We want the biaxial strain in the (111) plane at which BN (zinc blende) has a density of 3.65 g/cm³, within 0.01 g/cm³. To find it, runs are made with PBEsol in GPAW. Calculations can be run only at the following settings: -2, -1, 0, +1 and +2 %.

The search starts at 0 %. The result there is 3.52 g/cm³.

The current value is too low. It is known that stretching a crystal usually lowers its density, so the appropriate next step is −2 %, for which the value is 3.65 g/cm³.

Since this is close enough to 3.65 g/cm³, the search ends at this point.